The aim here is to find at which biaxial strain in the (0001) plane the strain normal to the plane of Si3SnC4 (P3m1) comes to -0.4 %, within 0.1 %. I answer this with PBEsol calculations in the unnamed plane-wave code. Calculations can be carried out only at the following settings: -3, -1.5, +1.5 and +3 %.

I started the search at +3 %, which gave -0.7 %.

It is known that a crystal that is stretched in a plane usually gets thinner across it. As my value so far was too low, I moved to +1.5 %, where the calculation gave -0.4 %. This is close enough to -0.4 % to fall within the tolerance, so no further runs were needed.